### Finding the biaxial strain in the (001) plane at which CoSe (P4/nmm) reaches a target density of states near the Fermi level

Target: a density of states near the Fermi level of 1.029 states/eV per atom for CoSe (P4/nmm), within 0.010 states/eV per atom. Setting to vary: biaxial strain in the (001) plane. Each value is calculated with LDA in SIESTA. Only -2, -1, 0, +1 and +2 % can be used as settings.

Starting at +2 % gives 1.201 states/eV per atom. The first run used the setting at one end of the range, and its value came out too high. Only settings on one side remain, so 0 % is next. It gives 1.095 states/eV per atom. Draw a straight line through the last two points. It hits the target near −1.2 %. The next run is at −1 % and gives 1.027 states/eV per atom. The result lies within the tolerance, so the search is over.